On the biaxial strain in the (0001) plane required for a given volume per atom in Co5Ni4Pd (P3m1)

The question addressed here is what biaxial strain in the (0001) plane gives Co5Ni4Pd (P3m1) a volume per atom of 11.293 Å³, allowing a deviation of 0.020 Å³. It is answered by calculations with EAM in LAMMPS. Results can be obtained at -2.25, -1.5, -0.75 and 0 %, but not at intermediate or further settings.

The value obtained at 0 %, the starting point, is 11.524 Å³. The result up to this point is too high. Given that stretching a crystal usually gives it more volume, the setting -1.5 % is taken next, and it gives 11.304 Å³. This result is close enough to the target, within the stated tolerance, and the search ends at this point.